This search determines the share of Sn replaced by Pt that gives SnS2 (CdI2 type) a lattice parameter c of 5.67 Å within 0.05 Å. Each run is an HSE06+D3 calculation in VASP 6.6.1. No runs can be made at settings other than 0, 25, 50, 75 and 100 %.

A first run at 75 % yields 5.47 Å. This is below the target, and one run does not show which direction raises it, so a second run is made at 100 %. It gives 5.12 Å. The last two runs define a straight line that meets the target at about 61 %. Running at the nearest available setting, 50 %, gives 5.69 Å. The value falls inside the tolerance, which ends the search.